The aim here is to find the share of In replaced by Al at which the lattice parameter b of GaIn2As3 (Imm2) reaches 12.5184 Å, within 0.0300 Å. This is done with calculations using PET-OMat-S in UPET. Calculations can only be carried out at the following settings: 0, 25, 50, 75 and 100 %.

At 25 %, the first calculation gives 12.6565 Å. The result lies above the target, but with only one run it is not clear which way to move. A second run at 50 % gives 12.4985 Å. This is within the tolerance of the target, so the search ends here.